### Finding the strain along [001] under uniaxial stress that gives a target volume per atom for In4SbAsP2 (Pm)

Target: volume per atom of In4SbAsP2 (Pm) equal to 28.61 Å³ within 0.01 Å³, varying strain along [001] under uniaxial stress. Method r2SCAN, code VASP. The setting can only take the values -0.75, 0, +0.75 and +1.5 %.

The initial calculation at 0 % gives 28.71 Å³. Current result: too high. Stretching a crystal usually gives it more volume, so the correction points one way, and -0.75 % is the next run. It gives 28.61 Å³. This meets the target within the tolerance. Total: two runs.